**Selecting from point defects in crystals that contain magnesium by change in volume per atom**

The question is which of 9 point defects in crystals that contain magnesium comes within 0.100 % of a change in volume per atom of -1.241 %. Calculations with r2SCAN in GPAW check one candidate at a time. Each candidate already has a calculated distance to the site's neighbours. The values are these:

```
candidate   crystal structure                      defect  mean distance to neighbours (Å)
Mg2Pb4SeS5               P3m1  Au-doped, cell of 36 atoms                           2.9501
Mg3ZnO4                 Pm-3m  Al-doped, cell of 32 atoms                           1.9481
Li2Mg2BiAs              P-4m2                    12.5% Sn                           2.8114
MgZn2Se3                 P3m1  Al-doped, cell of 24 atoms                           2.4588
Mg2Si            antifluorite  As-doped, cell of 24 atoms                           2.8201
MgZnTe2                 P-4m2  As-doped, cell of 32 atoms                           2.4931
MgAl2C2                 P-3m1  Cu-doped, cell of 45 atoms                           2.6687
Mg7ZnO8                  Cmmm                    14.3% Au                           2.2746
MgAgSb           half-Heusler  Ge-doped, cell of 24 atoms                           2.7077
```

Earlier results for point defects in crystals that contain magnesium show a trend: as the distance to the site's neighbours grows, the change in volume per atom mostly falls. This trend steers the choice of the next candidate.

We start with As-doped Mg2Si. Its change in volume per atom comes out as -0.032 %.

That is too high, so the next candidate has a larger distance to the site's neighbours: Au-doped Mg2Pb4SeS5, at 2.9501 Å. It gives -1.275 %.

That is within the tolerance, so this crystal is the one sought. The search stops here.